The aim here is to find the strain along [110] under uniaxial stress that gives C (diamond) a band gap of 4.278 eV, within 0.009 eV. All runs use r2SCAN+D3(BJ), in the unnamed plane-wave code. The available runs are limited to -1.5, -1, -0.5 and 0 %.

The first run, at 0 %, gives 4.375 eV. Too high a result at the end of the range leaves only one direction open. The first run gave such a result. The next run therefore uses −0.5 %. It yields 4.337 eV. A linear estimate from the last two runs puts the target near −1.28 %. The closest available setting is −1.5 %, which gives 4.254 eV. A straight line through the last two points crosses the target at about −1.21 %. The run at −1 %, the nearest setting, gives 4.297 eV. Neither −1.5 % nor −1 % reaches 4.278 eV within the tolerance, though the target lies between their results. These two settings are neighbours, so no setting fits. Of the two, −1 % is closer, with 4.297 eV. A straight line through both results meets the target near −1.22 %.

The following table gives every run in this section, in the order in which it was carried out.

```
strain (%)  band gap (eV)
0                   4.375
−0.5                4.337
−1.5                4.254
−1                  4.297
```